A screen of crystals of space group I4/mcm that contain oxygen by band gap

The target is a band gap of 4.012 eV, within 0.100 eV. There are 11 crystals of space group I4/mcm that contain oxygen to choose from. Candidates are calculated one by one, using HSE06 in VASP.

The table below shows the mean nearest-neighbour distance for each candidate. These values come from earlier calculations.

<table>
<tr><th>candidate</th><th>mean nearest-neighbour distance (Å)</th></tr>
<tr><td>SrTiO3</td><td>2.1001</td></tr>
<tr><td>CaSnO3</td><td>2.1217</td></tr>
<tr><td>CaZrO3</td><td>2.1547</td></tr>
<tr><td>ZrZnO3</td><td>2.0986</td></tr>
<tr><td>SrZrO3</td><td>2.1929</td></tr>
<tr><td>SrHfO3</td><td>2.1763</td></tr>
<tr><td>ZnSnO3</td><td>2.0559</td></tr>
<tr><td>SnPbO3</td><td>2.1714</td></tr>
<tr><td>CdTiO3</td><td>2.0234</td></tr>
<tr><td>SrSnO3</td><td>2.1600</td></tr>
<tr><td>TiZnO3</td><td>1.9715</td></tr>
</table>

Earlier results for crystals of space group I4/mcm that contain oxygen show a trend. Those with a larger mean nearest-neighbour distance mostly have a larger band gap. This guides the choice.

The first candidate is SrZrO3. Its band gap comes out at 5.236 eV. That is too high. So the next crystal should have a smaller mean nearest-neighbour distance. The choice is CaSnO3, with a mean nearest-neighbour distance of 2.1217 Å. It gives 4.058 eV. The value lies within the tolerance. The crystal we wanted has been found.